Here we search for one setting. What strain along [001] under uniaxial stress brings the maximum zone-centre phonon frequency without LO shift of SrTiO3 (cubic perovskite) to 542.80 cm⁻¹? We accept any result within 2.00 cm⁻¹. The runs use VASP with PBEsol. The available settings are -1.5, -1, -0.5 and 0 %. No values in between can be computed here.

First try: 0 %. This gives 533.45 cm⁻¹. The first run sat at the edge of the available settings. Its result was too low, so every remaining candidate lies on one side. We try -0.5 % and get 543.29 cm⁻¹. The result lies within the tolerance. The search is over after two runs.